The maximum gap near the Fermi level across point defects in crystals that contain zinc: a search for one value

The task: find, among 13 point defects in crystals that contain zinc, a crystal whose maximum gap near the Fermi level is 0.63 eV, within 0.10 eV. Each candidate gets its own HSE06 calculation in the unnamed code.

The table lists the change in volume per atom of every candidate, taken from earlier calculations.

| candidate | crystal structure | defect | change in volume (%) |
|---|---|---|---|
| ZnSiN2 | Pna2_1 | Sn-doped, cell of 32 atoms | 3.5 |
| Ba2ZnAsN | P2_1/m | In-doped, cell of 40 atoms | 1.1 |
| ZnCu2SiSe4 | Pmn2_1 | 12.5% Cd | 0.7 |
| Zn4CdTe4Se | Imm2 | Ag-doped, cell of 50 atoms | -0.4 |
| ZnCu2SiS4 | Pmn2_1 | In-doped, cell of 32 atoms | 2.7 |
| ZnAl2O4 | spinel | S-doped, cell of 28 atoms | 4.7 |
| ZnGeO3 | Pnma | S-doped, cell of 40 atoms | 3.7 |
| ZnCd5Se2S4 | Cm | Cl-doped, cell of 24 atoms | 2.7 |
| Ca3Zn2Cu2P4 | P-3m1 | Sb-doped, cell of 33 atoms | 2.7 |
| Cu2ZnSnSe4 | I-42m | Nb-doped, cell of 40 atoms | -0.3 |
| ZnIn2SnAs4 | I-42m | P-doped, cell of 32 atoms | -0.7 |
| ZnGeAs2 | I-42d | Nb-doped, cell of 40 atoms | 0.7 |
| ZnSnO3 | R-3 | Ge-doped, cell of 40 atoms | 2.1 |

The choice follows a trend seen in earlier results for point defects in crystals that contain zinc. Those with a larger change in volume per atom mostly have a larger maximum gap near the Fermi level. Our first choice, Ag-doped Zn4CdTe4Se, yields 1.92 eV. Since the value lies above the target, we move to a smaller change in volume per atom and take P-doped ZnIn2SnAs4, at -0.7 %. It yields 0.56 eV. This is the crystal we are looking for, so the search stops here.